Using SevenNet-0 in SevenNet 0.13.0, we calculate the volume per atom of 10 crystals of space group Pm that contain germanium one by one until a value of 12.24 Å³, within 0.20 Å³, turns up. The table below gives the known mean atomic mass of every candidate.

| candidate | mean atomic mass (u) |
|---|---|
| Si4GeSnN8 | 29.70 |
| Zr2SiGeO8 | 34.26 |
| PdPt3Si3Ge | 106.07 |
| Ti3Co2NiSi2Ge | 49.88 |
| VNiSiGe | 52.59 |
| Ni3Si2Ge | 50.81 |
| Hf2V2Si3Ge | 76.97 |
| PdPt3Ge4 | 122.77 |
| Ni2PdRuGe4 | 76.92 |
| TiNbSiGe | 60.37 |

We choose candidates with one rule in mind: in earlier results for crystals of space group Pm that contain germanium, those with a higher mean atomic mass mostly had a larger volume per atom.

First up is VNiSiGe, which gives 13.90 Å³.

The last value is too high. A lower mean atomic mass points to Si4GeSnN8, at 29.70 u, which gives 11.89 Å³.

The linear estimate from the last two results points to a mean atomic mass near 33.69 u. The nearest remaining crystal is Zr2SiGeO8 (34.26 u), which gives 11.00 Å³.

This step, to Zr2SiGeO8, went against the expected trend and away from the target. So the mean atomic mass is only part of the picture, and the search continues. Because the result is too low, Ni3Si2Ge is calculated next. Its mean atomic mass of 50.81 u is higher, and it yields 12.27 Å³.

That matches the target within the tolerance. This crystal is the one we were looking for.